Determination of the strain along [100] under uniaxial stress giving a set band gap for W4Te7Se (Pm)

Task: find the strain along [100] under uniaxial stress at which W4Te7Se (Pm) has a band gap of 1.058 eV (tolerance 0.006 eV). Method: HSE06@PBE, in GPAW 26.7.0. Structures: relaxed with r2SCAN+rVV10 before these calculations. Only the settings 0, +0.8, +1.6 and +2.4 % are available for calculation.

At +1.6 %, the first run gives 1.123 eV.

The value is too high. One run does not give the direction, so a second run follows at +0.8 %: 1.173 eV.

A straight line through the last two runs reaches the target at about +2.64 %. The nearest available setting is +2.4 %, which gives 1.062 eV.

This is close enough to the target, and the search ends here after three runs.